We look among 12 crystals that contain silver for a mean nearest-neighbour distance of 2.71 Å, within 0.04 Å. The mean nearest-neighbour distance is computed for a single candidate at a time, using MACE-MPA-0 in MACE.

For each candidate, the table shows its known mean atomic mass.

| candidate | structure | mean atomic mass (u) |
|---|---|---|
| K3Cr2AgO8 | P-3m1 | 32.65 |
| LiZn2Ag | Heusler | 61.39 |
| Zn2GaAgS4 | I-42m | 54.57 |
| In3Ag2Au9Pd | P3m1 | 162.62 |
| Hf6AgBi2 | P-62m | 177.42 |
| AlGa3Ag4O8 | P-3m1 | 49.73 |
| La3AgSnS7 | P6_3 | 72.31 |
| GaInAg2O4 | P2/m | 58.03 |
| TlAgTe | Pnma | 146.62 |
| Cs2InAgBr6 | Fm-3m | 96.79 |
| TaAlCuAg | F-43m | 94.84 |
| Lu4Ag2AuIr | R-3m | 163.10 |

Among crystals that contain silver, a higher mean atomic mass mostly goes with a larger mean nearest-neighbour distance, according to earlier results. The search uses this to pick the next candidate.

1. We start with Zn2GaAgS4. The result is 2.36 Å.
2. The result is below the target. We turn to a crystal with a higher mean atomic mass: Cs2InAgBr6, at 96.79 u. Its result is 3.00 Å.
3. Draw a straight line through the last two points. It reaches the target at a mean atomic mass of roughly 77.66 u. La3AgSnS7, at 72.31 u, is the closest match left. It gives 2.57 Å.
4. A straight line through the last two results puts the target at a mean atomic mass of about 80.28 u. Of the crystals left, TaAlCuAg comes closest, at 94.84 u. It gives 2.72 Å.

That is close enough to 2.71 Å. The search among the crystals ends here.